## Which of the crystals that contain gallium has the effective electron mass we want

I used mBJ in VASP 6.6.1 to find which of 11 crystals that contain gallium reaches an effective electron mass of 0.088 mₑ. The tolerance was 0.010 mₑ, and each run covered one candidate. The structures were not relaxed with the method used here. That step was done with PBE.

I looked up the minimum direct gap for each candidate in earlier calculations. The table below lists them.

```json
[
  {"candidate": "Al2Ga3Sb2As3", "structure": "Imm2", "minimum direct gap (eV)": 1.12},
  {"candidate": "Ga3InO6", "structure": "R3", "minimum direct gap (eV)": 3.98},
  {"candidate": "LuGa3O6", "structure": "Cm", "minimum direct gap (eV)": 4.50},
  {"candidate": "YGaInN3", "structure": "I4mm", "minimum direct gap (eV)": 1.28},
  {"candidate": "ScAl2GaN4", "structure": "Pm", "minimum direct gap (eV)": 4.43},
  {"candidate": "GaIn4N5", "structure": "R3m", "minimum direct gap (eV)": 0.73},
  {"candidate": "AlGa2InSb4", "structure": "Pm", "minimum direct gap (eV)": 0.34},
  {"candidate": "AlGa2Cu3O6", "structure": "C2/m", "minimum direct gap (eV)": 1.46},
  {"candidate": "ScGa2BN4", "structure": "Pm", "minimum direct gap (eV)": 3.61},
  {"candidate": "Ga4SbAsP2", "structure": "Cm", "minimum direct gap (eV)": 0.90},
  {"candidate": "GaInBN3", "structure": "P3m1", "minimum direct gap (eV)": 1.56}
]
```

I went by a trend seen in earlier results for crystals that contain gallium. Those with a larger minimum direct gap mostly have a larger effective electron mass.

1. I started with AlGa2InSb4, which gives 0.039 mₑ.
2. The result is below the target. I moved to a crystal with a larger minimum direct gap, GaIn4N5 with 0.73 eV. It comes out at 0.093 mₑ.

This is the one. The search among the crystals stops here.